Searching among crystals that contain lithium for a given volume per atom

Which of the 13 crystals that contain lithium has a volume per atom of 6.3 Å³, within 0.7 Å³? We calculate the volume per atom of one candidate after another with PBE in VASP.

The following list gives the known mean atomic mass for all candidates.

```
candidate   structure  mean atomic mass (u)
LiMgCl2            P1                 25.54
LiAgC          P4/mmm                 42.27
LiH5             P6mm                  2.00
LiF              Pnma                 12.97
Li2H           Cmc2_1                  4.96
Li5Sc          P6/mmm                 13.28
LiSc3            Cmmm                 35.45
LiSn2            Pbam                 81.45
LiGeN            Cmcm                 31.19
Li3YPdIr3        R-3m                 99.10
LiAl3O           P3m1                 20.78
Li3Tm      Cu3Au type                 47.44
LiY2Ge2        P6/mmm                 66.00
```

For crystals that contain lithium, earlier results indicate that the mean atomic mass and the volume per atom mostly rise together, with a higher mean atomic mass going with a larger volume per atom. We let this guide the search. The first candidate is Li3Tm, whose volume per atom comes out at 23.6 Å³. The value is too high. A lower mean atomic mass should help, so we take Li2H, whose mean atomic mass is 4.96 u, and obtain 11.3 Å³. That is too high, so the next candidate should have a lower mean atomic mass: LiH5, with 2.00 u, which gives 6.4 Å³. We have therefore found the crystal in question and can stop here.